Target: a mean nearest-neighbour distance of 2.7601 Å for CdBr2 (R-3m), within 0.0020 Å. Parameter: strain along [11-20] under uniaxial stress. Method: r2SCAN+D3(BJ) in VASP 6.6.1. Calculations are available only at the following settings: 0, +1.5, +3 and +4.5 %.

At 0 %, the calculated value is 2.7866 Å. The first run used a setting at one end of the range, and its result was too high. Only settings on one side of it remain, so +1.5 % is run next. It gives 2.7745 Å. A straight line through the last two runs reaches the target at about +3.3 %. The nearest available setting is +3 %, which gives 2.7612 Å. This is within the tolerance, and the search ends.